**Selecting from films that contain ruthenium by surface energy**

We seek a crystal among 11 films that contain ruthenium with a surface energy of 1.1 J/m², within 0.1 J/m². The surface energy is computed for one candidate at a time. The calculations use PBE in the unnamed plane-wave code.

Each candidate's mean nearest-neighbour distance was calculated before. The values are listed here.

| candidate | crystal structure | film | mean nearest-neighbour distance (Å) |
|---|---|---|---|
| Ti3Ta3Cu2Ru4(10-10) | P-3m1 | 3.8 Å | 2.474 |
| GdPdRuSi2(100) | I-4m2 | 4.1 Å | 2.438 |
| Zr3RuW2Si3(010) | Amm2 | 12.2 Å | 2.595 |
| Ru2SbP(100) | Pmn2_1 | 4.7 Å | 2.385 |
| NbRuSb(110) | half-Heusler | 8.7 Å | 2.556 |
| TiRuO4(100) | P-42_1m | 7.0 Å | 1.874 |
| LuRuB4(010) | Pbam | 11.4 Å | 1.952 |
| Sr2HfRuO6(100) | I4/m | 8.5 Å | 2.074 |
| TaNbRu2(110) | P4/mmm | 4.3 Å | 2.617 |
| Ni2RuSi6(001) | Immm | 5.8 Å | 2.332 |
| Ru2SiGe(100) | P2_1 | 9.6 Å | 2.450 |

For films that contain ruthenium, mean nearest-neighbour distances and surface energies mostly rise together in earlier results. So a larger mean nearest-neighbour distance points to a higher surface energy. The choice follows this rule.

1. The search begins with Zr3RuW2Si3(010). It gives 2.6 J/m².
2. The value is too high. We choose LuRuB4(010), whose mean nearest-neighbour distance is smaller, at 1.952 Å. It returns 2.9 J/m².
3. The value for LuRuB4(010) moved further from the target. The tendency with mean nearest-neighbour distance does not hold here. The search proceeds. We are above the target. The next crystal, TiRuO4(100), has a smaller mean nearest-neighbour distance (1.874 Å) and gives 1.1 J/m².

The result meets 1.1 J/m². So this crystal is the answer.